To find the biaxial strain in the (001) plane at which MnBiS2Cl (C2/m) has a band gap of 0.301 eV (within 0.006 eV), I ran a series of PBEsol calculations with VASP. We can run the calculation at 0, +1, +2 and +3 % and at no other setting.

At 0 %, the first result is 0.254 eV. The first run used the setting at the very end of the range, and its result was too low, so the search continued with the settings on the only side left, beginning with +1 %. It gave 0.297 eV. That falls within the tolerance, so no further runs are needed.